Here the candidates are 14 crystals that contain iodine, and the target is a band gap of 4.009 eV within 0.200 eV. We compute it with PBEsol in Quantum ESPRESSO 7.5 for one crystal at a time. Previous calculations have already given the mean nearest-neighbour distance of all candidates, summarised below.

```
candidate          mean nearest-neighbour distance (Å)
Rb4I3Cl (Pm-3m)                                   3.58
K5AuI2O2 (Pbam)                                   2.65
Na4I3Cl (Pm-3m)                                   3.13
Li4H3I (Pm-3m)                                    2.50
NaTiIN (R3m)                                      2.42
CsI (rock salt)                                   3.82
Li2I3 (R-3c)                                      2.82
BaCaIN (Pmm2)                                     2.58
Cs2ZrI3Cl3 (R3m)                                  2.90
LiI (zinc blende)                                 2.74
CsRbI2 (P4/mmm)                                   3.74
Au4IN (I-4m2)                                     2.22
NaAsPI (P4mm)                                     2.59
LiI (CsCl type)                                   3.30
```

Among crystals that contain iodine, a larger mean nearest-neighbour distance has so far mostly gone with a larger band gap. This guides the choice of the next candidate.

1. We start with NaAsPI and obtain 0.703 eV.
2. With the value too low, the next choice is Rb4I3Cl, which has a larger mean nearest-neighbour distance of 3.58 Å and gives 3.948 eV.

This is the crystal that meets the target of 4.009 eV, so the search is complete.